The strain along [001] under uniaxial stress at which the density of In2TeS (Fmmm) reaches 5.333 g/cm³, within 0.005 g/cm³, was sought by calculations at the r2SCAN level with the unnamed code. Only the settings -1.6, -0.8, 0, +0.8 and +1.6 % can be used for the runs.

The search was started at 0 %. The result was 5.356 g/cm³. A value that is too high has been obtained up to this point. Since stretching a crystal usually lowers its density, the setting +1.6 % is selected next, and the result is 5.309 g/cm³. A linear estimate from the two most recent runs gives about +0.78 %. Since +0.8 % is the nearest available setting, it was used. The result was 5.333 g/cm³. The search was concluded at +0.8 %, where 5.333 g/cm³ meets the target of 5.333 g/cm³. Altogether, three runs were needed.